## Tuning the density of TiWC (P3m1): a search over pressure

At which pressure does the density of TiWC (P3m1) come to 10.898 g/cm³, within 0.020 g/cm³? Calculations with PBE, run in GPAW, are used to find out. Results can only be obtained for 0, 2.5, 5 and 10 GPa.

Starting at 0 GPa, the result is 10.683 g/cm³. At this stage the result is too low. It is known that pressure raises the density, so the search moved to 5 GPa, which gave 10.896 g/cm³. This lies within the tolerance, so the search ends here.